Calculations with rSCAN, run in VASP, were set up to find the pressure at which the volume per atom of InPd (CsCl type) reached 16.94 Å³, give or take 0.05 Å³. Only a fixed set of settings was available for the simulations: 0, 2.5, 5, 7.5 and 10 GPa.

The initial run was made at 0 GPa and gave 17.51 Å³. The value so far was too high. Since pressure lowers the volume per atom, the next run used 2.5 GPa, which gave 17.19 Å³. According to a linear estimate from the last two points, the target lay at about 4.5 GPa. The run at 5 GPa, the nearest setting, gave 16.92 Å³. The value was within the tolerance of the target, which ended the search after three runs.